### CaClF (P4/nmm): finding the biaxial strain in the (001) plane that gives the wanted basal-plane lattice thermal conductivity at 300 K

The question here is which biaxial strain in the (001) plane gives CaClF (P4/nmm) a basal-plane lattice thermal conductivity at 300 K of 4.2 W/(m K), within 0.2 W/(m K). I calculated it with PBEsol in VASP. The only settings available for runs are -3, -1.5, 0, +1.5 and +3 %.

The first run, at -3 %, gives 6.3 W/(m K). The next run uses 0 % and gives 4.1 W/(m K). I chose it because the first run, made at the extreme setting, gave a result that was too high, so only settings on one side were left. This lies within the tolerance, which ends the search after two runs.